The task was to find which of 10 crystals that contain hafnium has a minimum direct gap of 5.078 eV, within 0.100 eV. The minimum direct gap was calculated for one candidate at a time with HSE06 in VASP.

Values of formation energy for all candidates, taken from previous calculations, were as follows.

| candidate | formation energy (eV/atom) |
|---|---|
| SrHfO3 (I4/mcm) | −3.549 |
| Ca2HfSe4 (I4/mmm) | −1.627 |
| CaHfN2 (P4/nmm) | −1.530 |
| Sr2HfTiO6 (I4/m) | −3.427 |
| HfS2 (Pca2_1) | −1.590 |
| Hf2SiSnO8 (Immm) | −2.889 |
| HfZnN2 (R-3m) | −1.046 |
| HfIrSb (half-Heusler) | −1.185 |
| SrHfN2 (R-3m) | −1.496 |
| BaHf2PbO6 (Imm2) | −3.108 |

The choice was guided by earlier results for crystals that contain hafnium, among which a higher formation energy mostly went with a smaller minimum direct gap. A first calculation for HfIrSb returned 1.848 eV. With the result too low, the search moved to a lower formation energy: BaHf2PbO6 (−3.108 eV/atom), which gave 5.146 eV. This crystal matched the requirement, and the search ended after two runs.